## Minimum direct gap of MgIn2GeO6 (P-6m2) as a function of pressure

We want the pressure at which MgIn2GeO6 (P-6m2) has a minimum direct gap of 0.53 eV, with a tolerance of 0.01 eV. Each run is an LDA calculation in VASP. The available settings are 2, 4, 6 and 8 GPa. Values between them cannot be run.

Starting at 2 GPa, the calculation gives 0.43 eV. The result of the first run, made at the edge of the range of settings, was below the target. This leaves settings on one side only. Of these, 4 GPa is run next, with the result 0.48 eV. A straight line through the last two runs reaches the target at about 6.0 GPa. The nearest available setting is 6 GPa, and it gives 0.53 eV. No further runs are needed, because this value is within the tolerance. In total, the search took three runs.